The goal is a mean nearest-neighbour distance of 2.6805 Å, within 0.0030 Å, for Cu5Au5Sn2 (P2). The setting to adjust is the pressure, and each run uses HSE06 in the unnamed code. For this exercise, the available settings are limited to 0, 2.5, 5, 7.5 and 10 GPa.

At 0 GPa, the first run gives 2.7269 Å.

So far the result is too high, and it is known that pressure usually brings the atoms closer together. The search therefore continues with 5 GPa and obtains 2.6953 Å.

Next, a linear estimate from the last two runs gives about 7.3 GPa, so the run is made at 7.5 GPa. It gives 2.6816 Å.

That is close enough to 2.6805 Å to lie within the tolerance, so the search stops after three runs.